Which of 9 crystals of three elements has a Fermi velocity of 2.304 ×10⁵ m/s, within 0.200 ×10⁵ m/s? We calculate the Fermi velocity for one candidate at a time, with PBEsol in VASP.

Below is the mean nearest-neighbour distance of each candidate, as found in earlier calculations.

```
candidate  structure  mean nearest-neighbour distance (Å)
LuPd2Sb      Heusler                                 2.88
Co2NF            R3m                                 1.85
CaSiGe           R3m                                 2.67
YAlAs2        P4/mmm                                 2.77
AlNiCu2          R3m                                 2.47
SnSbF          P-6m2                                 2.78
CdAg2Pb      Heusler                                 3.00
ScPt2Sn      Heusler                                 2.83
TaVFe2        P4/mmm                                 2.47
```

Among crystals of three elements, a larger mean nearest-neighbour distance mostly goes with a higher Fermi velocity. Earlier results show this. It guides our choice.

Our first choice is TaVFe2. The calculated Fermi velocity is 2.689 ×10⁵ m/s.

The result is too high. A crystal with a smaller mean nearest-neighbour distance should help. We choose Co2NF, at 1.85 Å, and get 2.170 ×10⁵ m/s.

The result is close enough to 2.304 ×10⁵ m/s, and the search stops here.